Calculations with PBEsol, performed in VASP, are used to locate the biaxial strain in the (001) plane at which AlInAsP (Pmm2) has an in-plane stress of -0.69 GPa, within 0.10 GPa. Calculations are available only at the following settings: -1.5, -0.75, +0.75 and +1.5 %.

Starting at +0.75 % gives a value of 0.71 GPa. It is well established that more stretching needs more tensile stress. As the current result was too high, the setting -0.75 % was the sensible next choice, and it returned -0.75 GPa. The value is acceptably close to -0.69 GPa, and no further runs are required. For exactly -0.69 GPa, interpolation between the runs gives a setting of about -0.688 %.